Which of 13 films that contain iron has a net spin moment per atom of 1.687 μB, within 0.070 μB? The net spin moment per atom is calculated with revPBE in SIESTA, one candidate at a time. The structures used here are those obtained by relaxation with PBE.

Values of the density of states near the Fermi level from earlier calculations are given below for all candidates.

| candidate | crystal structure | film | DOS within 0.2 eV of the Fermi level (states/eV per atom) |
|---|---|---|---|
| Fe7Ru2C3(100) | – | 8 Å, Ru at the surface | 0.9 |
| Fe2CoNi(110) | P4/mmm | 6.2 Å | 0.8 |
| Fe3Sb4As2(010) | – | 10 Å, As at the surface | 0.7 |
| Fe3Sb4P2(010) | – | 10 Å, P at the surface | 0.6 |
| Mn3FeB4(001) | – | 8 Å, Fe at the surface | 0.6 |
| CrFeCoSi(110) | F-43m | 4.0 Å | 1.0 |
| FeCo(010) | Cmme | 6.0 Å | 1.0 |
| Fe7Co2C3(100) | – | 8 Å, Co at the surface | 0.9 |
| FeNi3(111) | – | 10 Å, Ni at the surface | 0.8 |
| Fe5Co6Ni9(111) | – | 10 Å, Co at the surface | 0.9 |
| Fe3C(100) | – | 8 Å, Fe at the surface | 0.9 |
| Fe7Os2C3(100) | – | 8 Å, Os at the surface | 0.9 |
| Fe4Ni(001) | I4/mmm | 14.2 Å | 1.0 |

For films that contain iron, earlier results indicate that the net spin moment per atom is mostly larger where the density of states near the Fermi level is higher. This serves as a guide.

Starting with Fe3Sb4As2(010), the result is 0.538 μB. This is too low, so a crystal with a higher density of states near the Fermi level is next: CrFeCoSi(110), with 1.0 states/eV per atom. It gives 1.625 μB. This is the crystal sought. The search ends after two runs.